**Search over share of Li replaced by Na for a target longitudinal speed of sound of LiH (rock salt)**

The task is to find the share of Li replaced by Na at which LiH (rock salt) has a longitudinal speed of sound of 10.67 km/s, within 0.20 km/s. The calculations use PBEsol in VASP. Results can be obtained at 0, 25, 50, 75 and 100 % only.

The first run is at 100 % and gives 5.95 km/s. At the extreme setting of the first run, the value is too low. This leaves settings on one side only. The search moves to 75 %. It gives 6.60 km/s. The value moved the right way but is still short of the target. Going on to 50 % gives 7.39 km/s. That moved toward the target but stopped short. A run further on, at 25 %, gives 8.65 km/s. The last step went the right way, but not far enough. The next run goes further, to 0 %. It gives 10.78 km/s. This meets the target of 10.67 km/s. The search took five runs. For exactly 10.67 km/s, interpolation between the runs gives about 1.3 %.